## ZrTi2VC4 (Pmmm): biaxial strain in the (001) plane needed for a chosen density

For ZrTi2VC4 (Pmmm), the biaxial strain in the (001) plane is varied until the density is 5.78 g/cm³ within 0.01 g/cm³. Each run is a PET-MAD-S 1.6 calculation in UPET 0.3.1. Possible settings: -3.6, -2.4, -1.2 and 0 % only.

A first calculation at 0 % yields 5.58 g/cm³.

Current result too low, and stretching a crystal usually lowers its density, so the search moves to -1.2 %. Result: 5.68 g/cm³.

A linear estimate from the last two runs points to about -2.4 %. The closest available setting, -2.4 %, gives 5.78 g/cm³.

This is within the tolerance, so the search ends.